### Finding the biaxial strain in the (001) plane that gives NiPtSiGe (Pmc2_1) a target density

The question here is at which biaxial strain in the (001) plane the density of NiPtSiGe (Pmc2_1) reaches 10.47 g/cm³, within 0.01 g/cm³. We answer it with PBEsol calculations in VASP 6.6.1. The settings available for a run are -1, -0.5, 0, +0.5 and +1 %, and nothing in between.

The first run, at 0 %, gives 10.49 g/cm³. The result so far is too high. Since stretching a crystal usually lowers its density, the next run moves to +0.5 %, which gives 10.44 g/cm³. Neither 0 % nor +0.5 % gives a result within the tolerance, although the target 10.47 g/cm³ lies between them and no setting sits in between. We report 0 % as the closest, with 10.49 g/cm³. Drawing a straight line between the two results suggests the target would be reached near +0.20 %.